Among 12 films that contain aluminium, I wanted one with an electron affinity of 3.22 eV, to within 0.06 eV. The electron affinity was calculated with PBE in VASP for one candidate at a time. Before these calculations, the structures had been relaxed with r2SCAN. I collected the band gap of the candidates from earlier calculations in this table:

```
candidate          crystal structure    film  band gap (eV)
Al2PN(11-20)                    P3m1   6.9 Å          1.555
AlGaIn3Sb5(11-20)                R3m   4.5 Å          1.146
Li3Al2GaO6(010)                 C2/m  12.8 Å          3.516
GaAlN2(100)                    P-4m2   4.7 Å          1.351
ScAlIn2N4(010)                    Cm   8.5 Å          1.155
AlIn2As3(100)                  I-4m2   8.4 Å          1.062
AlGa3As2P2(010)                   Cm   9.8 Å          0.907
AlGaAsP(010)                      Cm   5.9 Å          0.449
ScAlO3(11-20)                    R3c  10.1 Å          3.881
Sc4AlGaN6(010)                  C2/m  13.8 Å          0.636
AlGa4As5(100)                   Imm2   8.1 Å          1.075
AlCuS2(110)                    I-42d   3.7 Å          2.700
```

In earlier results for films that contain aluminium, the electron affinity is mostly smaller when the band gap is larger. This trend guides the choice.

I started with AlIn2As3(100), which gives 3.92 eV.

That is too high, so next is a crystal with a larger band gap: Al2PN(11-20), with 1.555 eV. It gives 3.72 eV.

Drawing a straight line through the last two results points to a band gap near 2.788 eV. I ran AlCuS2(110), with 2.700 eV, and got 3.19 eV.

That is close enough to 3.22 eV, so the search ends with this crystal.